Starting from 13 crystals that contain mercury, candidates were calculated one by one with HSE06 in VASP to find one with a band gap of 0.544 eV, within 0.080 eV. The structures used here had first been relaxed with PBEsol.

Known values of mean atomic mass for the candidates are listed below.

```
candidate	mean atomic mass (u)
Hg4Te3Se (R3m)	158
Cd4HgSe2S3 (R3m)	90
MgHgAsBr (R3m)	95
MnHgTeSe (P3m1)	116
ZnHgS2 (P-4m2)	83
Li2HgSiTeSe3 (Cc)	76
Zn3HgSe2S2 (P3m1)	77
Hg4TeSeS2 (P3m1)	134
Hg5TeS4 (I-4m2)	126
ZnHgSe2O8 (Pm)	46
Hg2BiSbAs2 (Pm)	147
HgCdSe2 (P6_3mc)	118
Be2Hg3Se4S (I-4m2)	97
```

In earlier results for crystals that contain mercury, those with a higher mean atomic mass mostly had a smaller band gap, and this trend guided the search.

1. Zn3HgSe2S2 was taken as the first candidate. Its band gap was 1.843 eV.
2. The value exceeded the target, so the search moved to a higher mean atomic mass, taking HgCdSe2 (118 u). It gave 0.598 eV.

This crystal satisfied the target within the tolerance, and no further candidates were checked.